Screening crystals that contain magnesium for a target effective hole mass

Here we search 12 crystals that contain magnesium for an effective hole mass of 0.686 mₑ, allowing 0.020 mₑ either way. Every calculation is an LDA run in FLEUR, made for one candidate before moving on. It should be borne in mind that the atomic positions and cell shapes come from a prior relaxation with PBEsol.

The following table lists the minimum direct gap of the candidates, as found in earlier calculations.

```
candidate,minimum direct gap (eV)
NaMgAs (P4/nmm),0.9
MgGeN2 (R-3m),2.7
MgO (rock salt),4.7
MgHgS2 (P3m1),0.6
Mg5ZnSe6 (Cmmm),0.7
BaMg2P2 (P-3m1),1.7
MgHgS2 (P-4m2),1.0
Mg3Te2Se (P-6m2),1.0
MgZnSe2 (P3m1),1.5
NaLaMg4P4 (P2/m),0.9
CaMgO2 (R-3m),4.3
MgPbSeS (R3m),1.0
```

We are guided by earlier results for crystals that contain magnesium: within this group, a larger minimum direct gap mostly goes with a larger effective hole mass. Starting with MgO, the calculation gives 0.846 mₑ. To bring the value down, we move to MgGeN2, whose minimum direct gap of 2.7 eV is smaller. Its result is 0.699 mₑ. This crystal is therefore the one we wanted, found after two runs.